At which biaxial strain in the (0001) plane does the volume per atom of KZnSb (P-6m2) reach 31.6 Å³, within 0.1 Å³? Calculations with PBEsol in VASP answer this. The available runs use 0, +1.5, +3 and +4.5 %, and nothing lies in between.

At 0 %, the first calculation yields 30.8 Å³. The current result is too low. Since stretching a crystal usually gives it more volume, the next run moves to +1.5 %, which gives 31.6 Å³. With this value inside the tolerance, no further run is needed.